Runs with SCAN in VASP were used to locate the strain along [0001] under uniaxial stress at which the minimum direct gap of Sc2AlInN4 (R-3m) equals 2.67 eV to within 0.01 eV. Before these calculations, the structures had been relaxed with PBEsol. We can run the calculations at -2, -1, 0, +1 and +2 % and at no other setting.

I started at 0 %, which gives 2.56 eV. The value is below the target. With a single point the direction is unknown, so I tried -1 % next, which gives 2.61 eV. A straight line through the last two runs reaches the target at about -2.2 %. The nearest available setting is -2 %, which gives 2.67 eV. That meets the target within the tolerance, and the search ends there.